We look for the pressure that gives AlRu (CsCl type) a mean nearest-neighbour distance of 2.5609 Å, within 0.0010 Å. Each run is an r2SCAN calculation in VASP 6.6.1. Runs were possible at a fixed set of settings only. These were 0, 2, 4 and 6 GPa.

The first run is at 0 GPa. It gives 2.5833 Å. It is known that pressure usually brings the atoms closer together. With the value too high, the search turns to 4 GPa. The result there is 2.5684 Å. A linear estimate puts the target at roughly 6.0 GPa. We try 6 GPa, the nearest setting, and get 2.5614 Å. The target is reached, and the search ends after three runs.

All of these runs are collected in the table below. They appear in the order they were made.

```
pressure (GPa),mean nearest-neighbour distance (Å)
0,2.5833
4,2.5684
6,2.5614
```